# RbCu4S3 (P4/mmm): choosing the shear strain between [110] and [001] to obtain a given mean nearest-neighbour distance

Calculations with CP2K 2026.2, using PBE+D3, are employed to determine the shear strain between [110] and [001] at which the mean nearest-neighbour distance of RbCu4S3 (P4/mmm) equals 2.450 Å to within 0.001 Å. Calculations are, however, available only at 0, +1.8, +3.6 and +5.4 %, so the answer must be drawn from these settings alone.

The first run, at +5.4 %, gives 2.443 Å. +3.6 % is taken next, because the first run, made at the outermost setting, returned a value that was too low and so left only one direction open. The value at +3.6 % is 2.450 Å. As this is within the tolerance of the target, the search is complete, having required two runs in all.